For NaLiCl2 (P4/mmm), we search for the biaxial strain in the (001) plane that brings the volume per atom to 18.497 Å³. A result within 0.070 Å³ counts as a match. The method is WC, and the program is Quantum ESPRESSO 7.5. Only the following settings are possible for the runs: -4.5, -3, -1.5 and 0 %.

The first run is at 0 %. It gives 19.778 Å³. The result was too high, so the setting had to change. From physics, stretching a crystal usually gives it more volume. This points to −3 %, which gave 18.887 Å³. A linear estimate from the last two runs gives about −4.3 %. The closest setting we have is −4.5 %. The run there gives 18.453 Å³. The target of 18.497 Å³ is met at −4.5 %, with 18.453 Å³. In total we made three runs.

Every run from the steps above appears in the table below, with the first run at the top.

```
strain (%)  volume per atom (Å³)
0                         19.778
−3                        18.887
−4.5                      18.453
```